The task is to find a crystal with a bulk modulus of 81.3 GPa, within 9.0 GPa, among 14 crystals of space group Imm2. The bulk modulus of each candidate is computed separately with SevenNet-l3i5 in SevenNet.

Values of mean nearest-neighbour distance for the candidates, known from earlier calculations, are given in the table.

| candidate | mean nearest-neighbour distance (Å) |
|---|---|
| AlIn2P2N | 2.284 |
| MoSnTe2S2 | 2.562 |
| Zn5TeSe3S | 2.479 |
| Mg2Zn2SiGeO8 | 1.838 |
| Ga4InSb5 | 2.697 |
| Zr3HfNbN5 | 2.258 |
| CoNiCu | 2.473 |
| AlW2Mo2S8 | 2.332 |
| Al4Ag3AuO8 | 1.982 |
| Zn3Cu2O5 | 1.984 |
| Zn5TeSe2S2 | 2.428 |
| Hf2Si4SnPbO16 | 1.849 |
| ZrHfTi2VN5 | 2.145 |
| Mg2Hg3Se5 | 2.645 |

Earlier results for crystals of space group Imm2 show that those with a larger mean nearest-neighbour distance mostly have a lower bulk modulus. This guides the choice of the next candidate.

For ZrHfTi2VN5, the first candidate, the calculation gives 262.1 GPa. This result is too high. A crystal with a larger mean nearest-neighbour distance is tried next. That is Ga4InSb5, with a mean nearest-neighbour distance of 2.697 Å. It gives 26.7 GPa. The line through the two most recent results reaches the target near a mean nearest-neighbour distance of 2.569 Å. We take MoSnTe2S2 (2.562 Å) and obtain 16.2 GPa. The rule of thumb fails for MoSnTe2S2: its result is further from the target. The mean nearest-neighbour distance does not account for everything, so the search goes on. Since the result is too low, we turn to a smaller mean nearest-neighbour distance and take AlW2Mo2S8 (2.332 Å). It gives 87.3 GPa. The condition is satisfied, and the search is complete after four runs.